Screening crystals that contain lithium for a chosen value of band gap

Among 13 crystals that contain lithium, we look for one whose band gap is 4.655 eV, allowing 0.200 eV. Each candidate's band gap is calculated in turn using mBJ in VASP. Before these calculations, the structures were relaxed with PBEsol, which is not the method used for the values themselves. What we know beforehand is the mean atomic mass of every candidate, listed here:

<table>
<tr><th>candidate</th><th>structure</th><th>mean atomic mass (u)</th></tr>
<tr><td>Na2LiY3S6</td><td>C2/m</td><td>42.7</td></tr>
<tr><td>Na3Li3Sb2</td><td>P-6m2</td><td>41.7</td></tr>
<tr><td>NaLiBi2Se4</td><td>P4mm</td><td>95.5</td></tr>
<tr><td>LiAgS2</td><td>Pnnm</td><td>44.7</td></tr>
<tr><td>CsLiNiF6</td><td>F-43m</td><td>34.7</td></tr>
<tr><td>Li4SiGeO6</td><td>Cm</td><td>18.7</td></tr>
<tr><td>LiNbO3</td><td>R-3</td><td>29.6</td></tr>
<tr><td>NaLi2Co3O6</td><td>C2/m</td><td>25.8</td></tr>
<tr><td>Na7LiO4</td><td>C2/m</td><td>19.3</td></tr>
<tr><td>KLiSe2</td><td>P6_3/mmc</td><td>51.0</td></tr>
<tr><td>Li2H2SO5</td><td>P2_1</td><td>12.8</td></tr>
<tr><td>Li2TiO3</td><td>C2/c</td><td>18.3</td></tr>
<tr><td>KLiTe</td><td>P4/nmm</td><td>57.9</td></tr>
</table>

Earlier results for crystals that contain lithium show that those with a higher mean atomic mass mostly have a smaller band gap, and we use this to guide the choice of the next candidate.

1. The search starts with LiAgS2, for which the result is 0.615 eV.
2. That is too low, so the next candidate should have a lower mean atomic mass: Li2H2SO5, with 12.8 u, which gives 9.295 eV.
3. On a straight line through the last two points, the target corresponds to a mean atomic mass of about 29.9 u. We therefore take LiNbO3, whose mean atomic mass of 29.6 u is the closest left, and obtain 4.745 eV.

This is the crystal we were looking for, so the search ends here after three runs.